This search looks for the biaxial strain in the (001) plane that brings the mean nearest-neighbour distance of ZnS (zinc blende) to 2.3650 Å, to within 0.0020 Å, using SevenNet-0 in SevenNet. Runs are available at -1.2, 0, +1.2 and +2.4 % and at no other settings.

The first run, at 0 %, gives 2.3604 Å. So far the result is too low. Physics offers a guide here: stretching a crystal usually moves its atoms apart. Following that hint, the next run uses +2.4 % and yields 2.3763 Å. Fitting a straight line to the last two points puts the target near +0.7 %. At +1.2 %, the nearest setting available, the result is 2.3683 Å. No available setting delivers the target of 2.3650 Å within the tolerance. It lies between the results of the neighbouring settings 0 % and +1.2 %, of which +1.2 % is closer at 2.3683 Å. Drawing a straight line between those two results suggests the target would be met at around +0.7 %.